This record follows a search for the share of Hf replaced by Ti that brings the volume per atom of Hf3SnO8 (P3m1) to 29.45 Å³, within 0.20 Å³. All runs used PBEsol in VASP. Calculations are available only at the following settings: 0, 33.3, 66.7 and 100 %.

Starting at 66.7 %, we obtain 26.71 Å³.

This value is too low. With only one run we cannot tell in which direction to move, so we try 33.3 % next and get 28.07 Å³.

Right direction, not far enough. The next run is at 0 %, which gives 29.54 Å³.

This meets the target within the tolerance. In total the search took three runs.